Crystals of space group I4mm: locating a target density of states near the Fermi level

Given 9 crystals of space group I4mm, we look for one whose density of states near the Fermi level equals 0.340 states/eV per atom within 0.002 states/eV per atom, calculating candidates one by one with revTPSS in VASP 6.6.1. These calculations start from structures relaxed with r2SCAN.

For all candidates, the mean atomic mass is available beforehand:

```
candidate,mean atomic mass (u)
WMoO5,51.40
VWO5,44.97
InCu2Au2Bi,140.81
InCu2Au2Sb,126.27
VMoO5,32.41
NbWO5,50.96
InCu2AgAu2,123.95
NbMoO5,38.41
InCu2Au2Sn,125.76
```

In earlier results for crystals of space group I4mm, crystals with a higher mean atomic mass mostly have a higher density of states near the Fermi level. This rule, which applies to crystals of space group I4mm, directs the search.

1. For NbWO5, the first candidate, the calculation gives 0.268 states/eV per atom.
2. This is too low, so a crystal with a higher mean atomic mass is tried next: InCu2Au2Bi, whose mean atomic mass is 140.81 u. It gives 0.341 states/eV per atom.

This crystal is the one sought, and the search ends.